For Al3NiPt (P3m1), we search for the pressure that yields a mean nearest-neighbour distance of 2.398 Å, allowing a deviation of 0.004 Å. Each trial is a calculation with LDA in SIESTA. For this question we are restricted to runs at 0, 4, 8, 12 and 16 GPa.

The first run, at 0 GPa, gives 2.454 Å. The result up to this point is too high. It is known that pressure usually brings the atoms closer together, so the setting has to be shifted accordingly, and with 8 GPa the calculation gives 2.414 Å.

A straight line through the last two runs reaches the target at about 11.2 GPa. The nearest available setting is 12 GPa, and there the result is 2.396 Å. Since this is within the tolerance, no further runs are needed, and the search ends after three runs.